## Share of In replaced by Ga as a means to set the mean nearest-neighbour distance of AlInP2 (P3m1)

At which share of In replaced by Ga does the mean nearest-neighbour distance of AlInP2 (P3m1) reach 2.3810 Å, within 0.0030 Å? We answer this with PET-MAD-S 1.6 calculations in UPET. The accessible settings are restricted to 0, 33.3, 66.7 and 100 %.

A first calculation at 33.3 % yields 2.3911 Å. This is too high, and one run does not show the direction, so a second run follows at 100 %. It gives 2.3648 Å.

A straight line through the last two runs reaches the target at about 59 %. The nearest available setting, 66.7 %, gives 2.3799 Å. With this result within tolerance, the search for 2.3810 Å ends.